# Locating the strain along [100] under uniaxial stress at which SiO2 (rutile) reaches a target minimum direct gap

At which strain along [100] under uniaxial stress does the minimum direct gap of SiO2 (rutile) reach 8.32 eV, within 0.01 eV? This is answered with G0W0@PBE calculations in VASP 6.6.1. Structures: relaxed with PBEsol prior to these calculations. The available settings are limited to -1, 0, +1 and +2 %.

The search begins at 0 %, with a result of 8.37 eV.

The result exceeds the target, but one point does not fix the direction. Second run at +1 %: 8.32 eV.

This meets the target of 8.32 eV within tolerance, so no further runs are needed.